Among 13 crystals that contain germanium, find one with a maximum zone-centre phonon frequency without LO shift of 227.7 cm⁻¹ (tolerance 20.0 cm⁻¹). Calculations: GFN1-xTB in tblite, one candidate per run.

The table gives the mean atomic mass, known beforehand for all candidates.

| candidate | structure | mean atomic mass (u) |
|---|---|---|
| Si3Ge3Sn2 | P3m1 | 67.45 |
| GeC | R-3m | 42.32 |
| SiGe | I-4m2 | 50.36 |
| SiGe | Cm | 50.36 |
| Si4Ge5Sn | Imm2 | 59.42 |
| Ge11Sn | P3m1 | 76.47 |
| Ge2C | P-3m1 | 52.42 |
| GeC | P3m1 | 42.32 |
| Ge5Sn7 | P3m1 | 99.51 |
| Si5GeN8 | Pm | 23.22 |
| SiGe3 | P-3m1 | 61.49 |
| Si5GeSn2 | R3m | 56.31 |
| SiGe3 | P2/m | 61.49 |

Going by past results for crystals that contain germanium, those with a higher mean atomic mass mostly show a lower maximum zone-centre phonon frequency without LO shift, and the candidate is chosen accordingly. The first candidate is GeC (P3m1), with a maximum zone-centre phonon frequency without LO shift of 679.1 cm⁻¹. Since the value is too high, the next candidate is Si3Ge3Sn2, whose mean atomic mass is higher (67.45 u). Result: 412.8 cm⁻¹. A straight line through the last two results puts the target at a mean atomic mass of about 84.92 u. Closest among those left is Ge11Sn (76.47 u), which gives 242.3 cm⁻¹. So this one matches 227.7 cm⁻¹, and the search ends here.